## How I found the strain along [010] under uniaxial stress for a chosen mean nearest-neighbour distance in Al2SbAs (Pmn2_1)

At what strain along [010] under uniaxial stress does Al2SbAs (Pmn2_1) reach a mean nearest-neighbour distance of 2.495 Å, within 0.001 Å? I worked it out with PBEsol calculations in VASP. Runs are only possible at -4.5, -3, -1.5 and 0 %, so I'll stick to those.

My first run was at 0 %, which gives 2.510 Å.

At this point the value is too high. Since stretching a crystal usually moves its atoms apart, I moved to -3 %, which gave 2.495 Å. That falls inside the tolerance, and the search took two runs in total.